Matching a wanted electron affinity within a set of films that contain oxygen

Here we have 11 films that contain oxygen. We want one whose electron affinity is 4.273 eV, give or take 0.200 eV. The runs use BLYP in SIESTA 5.4.2, one candidate at a time. Before these calculations, all structures had been relaxed with PBEsol. We already have the band gap for all candidates from earlier calculations. They are listed below.

```
candidate          crystal structure                    film  band gap (eV)
YTaO4(010)                      P2/c                   5.4 Å            4.7
HfO2(110)                   I4_1/amd                   4.2 Å            2.9
LuYO3(11-20)                    P3m1                   7.2 Å            3.0
TiO2(001)                   I4_1/amd                  12.0 Å            1.4
Y3Al3Se2O7(11-20)                  –  8 Å, Se at the surface            2.6
ZrHfO4(010)                     Pmmn                   7.1 Å            3.5
GeSnO4(010)                     Cmmm                  13.1 Å            0.9
NbCoO4(100)                     C2/m                   5.8 Å            0.2
ZrTiPb2O6(010)                  Amm2                  12.0 Å            2.5
Ti2O3(10-11)                    R-3c                   4.2 Å            0.3
GaCuO2(100)                   Pna2_1                  10.7 Å            0.3
```

Earlier results hold a useful hint for films that contain oxygen. Those with a larger band gap tend to have a smaller electron affinity. So the band gap guides the search.

The first candidate is Y3Al3Se2O7(11-20). Its electron affinity comes out as 4.068 eV. The result is too low. A crystal with a smaller band gap should help. We choose ZrTiPb2O6(010), at 2.5 eV, and get 2.592 eV. The result for ZrTiPb2O6(010) moved away from the target, against the rule of thumb. So the band gap is not all that counts. We continue the search. To bring the value up, the search turns to GeSnO4(010), which has a smaller band gap of 0.9 eV. Its result is 6.313 eV. Linear estimate puts the band gap at about 1.8 eV, so TiO2(001) (1.4 eV) is next. It gives 4.288 eV. The result is close enough to 4.273 eV, and the search stops here.